# Finding the pressure that gives TiMo (R-3m) a target lattice parameter c

We look for the pressure that brings the lattice parameter c of TiMo (R-3m) to 12.11 Å, allowing a deviation of 0.01 Å. Each run uses AM05 in VASP. The available settings are 0, 1.5, 3 and 6 GPa, and no other values can be run.

At 0 GPa, the first calculation gives 12.14 Å. The value so far is too high. Since pressure usually shortens the lattice parameters, the next setting to try is 3 GPa, which gives 12.08 Å. The linear estimate from the last two runs is about 1.5 GPa. The closest setting we can use is 1.5 GPa, and there the result is 12.11 Å. The result at 1.5 GPa, 12.11 Å, lies close enough to 12.11 Å. The search ends here.